# A target band gap sought within crystals that contain germanium

From a set of 11 crystals that contain germanium, a crystal with a band gap of 3.55 eV (tolerance 0.20 eV) is sought. The calculations are carried out with TASK in VASP, for one candidate at a time. All structures used here were previously relaxed with HSE06.

The values of the mean atomic mass, known beforehand for all candidates, are given in the table below.

| candidate | mean atomic mass (u) |
|---|---|
| CdGeN2 (Pna2_1) | 53.26 |
| Ru4Si3Ge (R3) | 70.15 |
| MgBeGe2P4 (I-4) | 37.81 |
| MgGeO3 (Cmcm) | 28.99 |
| Cu2HgGeS4 (I-42m) | 66.07 |
| MgGeS3 (R-3) | 38.62 |
| MgGeSe3 (R-3) | 66.77 |
| SiGeO4 (F-43m) | 27.45 |
| Ba2GeO4 (I4/mmm) | 58.76 |
| HfGeN2O (Cc) | 59.03 |
| Ge3N4 (P6_3/m) | 39.13 |

The search is guided by earlier results for crystals that contain germanium: in these, a higher mean atomic mass is mostly accompanied by a smaller band gap.

CdGeN2 is taken as the starting candidate, and its band gap is found to be 2.10 eV.

With the value too low, Ge3N4 is chosen next for its lower mean atomic mass of 39.13 u. The calculation returns 3.52 eV.

The result is within the tolerance, and the search ends with this crystal.